Here is the search for a longitudinal speed of sound of 4.831 km/s, within 0.100 km/s, among 13 crystals of two elements. The longitudinal speed of sound was calculated for one candidate at a time, with CHGNet 0.3.0 in the chgnet package. The mean atomic mass of every candidate is already known and is listed below.

```
candidate,structure,mean atomic mass (u)
Cu2O,Pn-3m,47.7
GeO2,P4_12_12,34.9
ZnS,wurtzite,48.7
NbSi2,P6_222,49.7
SiO2,rutile,20.0
WSi2,P6_422,80.0
Ni3Si,Cu3Au type,51.0
Au3Pd,Cu3Au type,174.3
Be5Au,F-43m,40.3
IrSn2,fluorite,143.2
LiPb,CsCl type,107.1
CdO,wurtzite,64.2
ScRu,CsCl type,73.0
```

Past results for crystals of two elements show the mean atomic mass and longitudinal speed of sound moving in opposite directions for the most part, with a higher mean atomic mass generally meaning a lower longitudinal speed of sound. That shaped the order of the search.

1. I started with SiO2, which came out at 9.902 km/s.
2. Being above the target, this pointed towards a higher mean atomic mass, so I took IrSn2 next, with a mean atomic mass of 143.2 u, and got 3.298 km/s.
3. A linear estimate from the last two points suggests a mean atomic mass of roughly 114.6 u. The closest remaining candidate is LiPb at 107.1 u, which gave 2.175 km/s.
4. LiPb went the wrong way, contrary to the rule of thumb, which shows that the mean atomic mass is not the whole story. Since the result is below the target, I picked Cu2O, whose mean atomic mass is lower, at 47.7 u. It came out at 4.864 km/s.

This crystal fits the target, so no further candidates needed checking.